### The lattice parameter a of Sn4Se3S5 (R3m) as a function of share of Se replaced by Te

For Sn4Se3S5 (R3m), the share of Se replaced by Te is sought at which the lattice parameter a equals 7.588 Å to within 0.010 Å. The calculations employ r2SCAN and were run in VASP. It should be noted that results can be obtained only at 0, 33.3, 66.7 and 100 %.

The initial run was made at 100 % and produced 7.740 Å. The first run used the setting at one end of the range, and its value came out too high. That leaves only the settings on one side, so 33.3 % is tried next. It gives 7.585 Å. The result is within the tolerance, so no further runs are required. Between the runs, an interpolation places the exact value of 7.588 Å at about 34.6 %.